A search was made for the pressure that brought the lattice parameter a of MoSi2 (I4/mmm) to 3.14 Å, within 0.01 Å, using calculations with r2SCAN in the unnamed plane-wave code. The calculations were restricted to 0, 3, 6, 9 and 12 GPa, and no other settings were available.

The initial setting was 0 GPa, for which 3.20 Å was obtained.

The current value was too high, and because pressure usually shortens the lattice parameters, the search turned to the side this implied. At 6 GPa the result was 3.17 Å.

Drawing a straight line through the two most recent results gave an estimate of about 12.0 GPa. At 12 GPa, the nearest setting available, the value was 3.14 Å.

This value satisfied the tolerance set for the target, and the search finished after three runs in total.